Our question concerns W7Mo (C2/m): which biaxial strain in the (001) plane yields a strain normal to the plane of 0.951 % within 0.200 %? We proceed by running PBEsol calculations in the unnamed code. Calculations are available only at -2.4, -1.2, +1.2 and +2.4 %, so the answer has to be one of these settings.

The search opens with a run at +2.4 %, which gives −1.888 %.

The value so far is too low. Since a crystal that is stretched in a plane usually gets thinner across it, the next setting to try is +1.2 %, which gives −0.953 %.

The linear estimate from the last two runs is about −1.2 %. The nearest setting we can use is −1.2 %, giving 1.036 %.

This lies within the tolerance, so 0.951 % counts as reached after three runs in total.